# Search over the pressure for a target volume per atom of Nb (diamond)

The question was at which pressure Nb (diamond) would have a volume per atom of 23.62 Å³, to within 0.20 Å³. Calculations with PBE in the unnamed code were used to answer it. Calculations could be done only for the settings -2, -1, 0, 0.3, 0.7, 1.5, 3, 5, 7.5 and 10 GPa, and no values between or beyond these were available.

The first setting tried was 0 GPa, and the result was 25.86 Å³. At this point the value was too high. From physics, pressure lowers the volume per atom. Following this, 3 GPa was run next and gave 24.71 Å³. A straight line through the last two runs reached the target at about 5.84 GPa. The nearest available setting was 5 GPa, which gave 24.14 Å³. The last two runs, joined by a straight line, pointed to about 6.82 GPa. Since the nearest available setting was 7.5 GPa, the run was made there. It gave 23.50 Å³. As this was close enough to 23.62 Å³, the search was finished.

For reference, the runs from this section were collected in the following table in the order they were made.

```
pressure (GPa)  volume per atom (Å³)
0                              25.86
3                              24.71
5                              24.14
7.5                            23.50
```